# Target minimum direct gap of BN (P6_3/mmc) and the corresponding pressure

For BN (P6_3/mmc), the pressure that brings the minimum direct gap to 4.58 eV within 0.03 eV was sought through calculations with G0W0@LDA in ABINIT 10.8.3. The geometries were taken from an earlier relaxation with rev-vdW-DF2. Calculations can be performed only at the following settings: 0, 1.5, 3 and 6 GPa.

The search was begun at 0 GPa, where 4.96 eV was obtained. With the first run placed at the end of the range and its value found to be too high, the settings on one side were excluded. The calculation at 1.5 GPa followed and gave 4.72 eV.

According to a straight line through the two latest results, the target lies at about 2.4 GPa. At 3 GPa, the nearest possible setting, 4.57 eV was obtained. As this falls within the tolerance, no further settings were examined.